The task is to determine the biaxial strain in the (001) plane that brings the mean nearest-neighbour distance of Si4GeC5 (I-4m2) to 1.9625 Å within 0.0009 Å. All runs use GFN1-xTB in tblite. Calculations can be carried out for 0, +0.8, +1.6 and +2.4 % only, and at no other setting.

A first calculation at 0 % returns 1.9441 Å. Stretching a crystal usually moves its atoms apart. With the value too low, this points to +1.6 % as the next setting. Result: 1.9560 Å. From a straight line through the two latest results, the target falls at roughly +2.47 %. The closest available setting is +2.4 %. It yields 1.9621 Å. This is within tolerance of the target, and the search ends.

The following table records each run described above, in the order performed.

| strain (%) | mean nearest-neighbour distance (Å) |
|---|---|
| 0 | 1.9441 |
| 1.6 | 1.9560 |
| 2.4 | 1.9621 |